Biaxial strain in the (0001) plane that gives AlB4PN4 (R3m) the wanted volume per atom

Calculations with GFN1-xTB in tblite are used to find a suitable biaxial strain in the (0001) plane for AlB4PN4 (R3m). The target is a volume per atom of 8.145 Å³. The tolerance is 0.010 Å³. Calculations are restricted to the settings -0.75, 0, +0.75 and +1.5 %.

The search starts at +1.5 %. The result is 8.388 Å³.

The current value is too high. It is known that stretching a crystal usually gives it more volume. The search therefore moves to 0 %, which gives 8.207 Å³.

The linear estimate through the two latest points is −0.51 %. Rounded to an available setting, this is −0.75 %. The calculation there gives 8.141 Å³.

This value lies within the tolerance. The search is complete after three runs.